To identify, among 10 crystals that contain indium, a crystal with a Young's modulus of 302.35 GPa to within 5.00 GPa, PET-MAD-S 1.6 calculations in UPET 0.3.1 are carried out for one candidate after another.

The table below lists the volume per atom of each candidate, taken from calculations carried out previously.

```
candidate	structure	volume per atom (Å³)
BeInN	P2_1/c	13.691
GaIn3Te4	Cmmm	29.144
InTlN2	P3m1	16.535
Lu3InN4	C2/c	12.994
In7P3N4	R3m	19.489
GaIn5Sb3As3	Cm	30.519
InP	rock salt	20.703
ScAl2In3N6	P31m	13.514
Al2InAsP2	P3m1	23.005
InAuPd2	P-3m1	17.262
```

Earlier results for crystals that contain indium show that those with a larger volume per atom mostly have a lower Young's modulus, and this guides the choice of candidate. We begin with InP, which gives 122.71 GPa. To raise the result, a candidate with a smaller volume per atom is needed, and ScAl2In3N6 (13.514 Å³) is calculated next, giving 187.29 GPa. The value lies below the target, and Lu3InN4, whose volume per atom of 12.994 Å³ is smaller, is tried next. The result is 299.43 GPa. As the value lies within the tolerance of the target, this crystal is the one sought, found after three runs.